Crystals that contain titanium: selection by bulk modulus

The task is to find which of 13 crystals that contain titanium has a bulk modulus of 42 GPa, within 1 GPa. Single-candidate runs with rVV10 in the unnamed code are used. The volume per atom of each candidate, known from earlier calculations, is listed below.

| candidate | volume per atom (Å³) |
|---|---|
| ZrTiSe6 (Pm) | 23.68 |
| ZrTiSe2S4 (Pm) | 21.34 |
| Ti2TeSe2S (P3m1) | 23.60 |
| HfTi2Se6 (P-31m) | 23.59 |
| TiGaCl6 (R3) | 23.89 |
| TiSn2Te2S4 (C2/m) | 26.53 |
| Ti3WTe8 (P-6m2) | 28.06 |
| TiCoCl6 (R3) | 22.82 |
| ZrTiSe5S (Pm) | 23.08 |
| TiSn2TeSeS4 (Cm) | 25.23 |
| TiPtSe4 (P2/m) | 22.60 |
| Ti2Se2C (I4/mmm) | 19.81 |
| TiMo3Se8 (P-6m2) | 21.66 |

The selection uses a trend seen in earlier results for crystals that contain titanium: a larger volume per atom mostly comes with a lower bulk modulus.

1. The first candidate is ZrTiSe6. Its bulk modulus comes out as 36 GPa.
2. Too low. Moving to a smaller volume per atom, TiPtSe4 (22.60 Å³) is calculated next and gives 41 GPa.

This crystal satisfies the tolerance for the target value 42 GPa, which ends the search after two runs.